## Biaxial strain in the (010) plane required for a target minimum direct gap in AlIn6As6P (Cm)

Calculations with r2SCAN in VASP determine the biaxial strain in the (010) plane at which AlIn6As6P (Cm) has a minimum direct gap of 0.305 eV, to within 0.020 eV. Runs are available only at -1, 0, +1 and +2 %.

The search begins at 0 %, with a result of 0.461 eV. Since the value is too high and a single run gives no direction, the next run is at +2 %. Result: 0.146 eV. From a straight line through the two latest results, the target is expected near +1.0 %. At +1 %, the nearest setting available, the result is 0.305 eV. This meets the target of 0.305 eV within tolerance, so no further runs are needed.